# Finding the pressure that gives AlInSbP (Pmm2) a chosen volume per atom

At what pressure does the volume per atom of AlInSbP (Pmm2) reach 27.02 Å³, within 0.04 Å³? Calculations with AM05 in SIESTA answer this. The available settings are 0, 0.5, 1 and 2 GPa. No others can be computed.

The first setting tried is 2 GPa. It yields 26.60 Å³. The value so far is too low. Since pressure lowers the volume per atom, the next setting is 1 GPa. It gives 27.02 Å³. This meets the target, 27.02 Å³, within the tolerance. The search took two runs.